**Search of crystals of space group I4/mmm that contain niobium for a specified value of c-axis product of resistivity and mean free path**

The aim is to identify which of 14 crystals of space group I4/mmm that contain niobium has a c-axis product of resistivity and mean free path of 4.72 ×10⁻¹⁶ Ω m², within 0.50 ×10⁻¹⁶ Ω m². The c-axis product of resistivity and mean free path is calculated for one candidate at a time, using r2SCAN in the unnamed code. Earlier calculations provide the volume per atom for every candidate, as summarised in the following table.

| candidate | volume per atom (Å³) |
|---|---|
| Nb2CuRu | 15.22 |
| NbRu2 | 15.14 |
| Nb2Mo3 | 16.48 |
| Nb3Cu2 | 15.64 |
| Nb2W3 | 16.61 |
| Ta2NbC3 | 11.16 |
| NbPt2 | 16.24 |
| NbPd2 | 15.90 |
| Ta3Nb2 | 18.06 |
| NbRe2 | 15.77 |
| HfNb2CN2 | 11.27 |
| NbNi3 | 12.05 |
| NbAu2 | 17.46 |
| Nb2V | 16.47 |

Earlier results for crystals of space group I4/mmm that contain niobium show that those with a larger volume per atom mostly have a smaller c-axis product of resistivity and mean free path. This relation is used to guide the choice of candidates.

For NbNi3, the first crystal considered, the calculation gives 17.85 ×10⁻¹⁶ Ω m². This is too high, so a crystal with a larger volume per atom is chosen next: Ta3Nb2, with a volume per atom of 18.06 Å³. It gives 4.97 ×10⁻¹⁶ Ω m². With this result the search is complete after two runs. The crystal matches 4.72 ×10⁻¹⁶ Ω m² within the tolerance.